Which strain along [100] under uniaxial stress gives MgSiO3 (Cmcm) a band gap of 4.893 eV, within 0.020 eV, is the question here, and calculations with LDA in SIESTA 5.4.2 settle it. The crystal structures rest on a relaxation with HSE06, carried out before the present calculations. We restrict the runs to -1.2, 0, +1.2 and +2.4 %, and no intermediate settings are computed.

Starting at 0 %, we find 5.032 eV. We need a second point to find the direction, as the result is too high. At +2.4 %, the calculation yields 4.664 eV. The two most recent runs define a straight line that meets the target at about +0.9 %. The run at +1.2 %, the nearest available setting, gives 4.898 eV. This is within the tolerance of the target value, so the search ends.